The aim is to find the biaxial strain in its plane at which MgSnSeS (single layer) has a mean nearest-neighbour distance of 2.564 Å, to within 0.002 Å. I use PBEsol in VASP 6.6.1. I can run calculations only at the following settings: 0, +0.75, +1.5 and +2.25 %.

At 0 %, the result is 2.540 Å.

The value so far is too low. Since stretching a crystal usually moves its atoms apart, I moved to +1.5 %, which gives 2.563 Å.

That is within the tolerance, so the search ends here.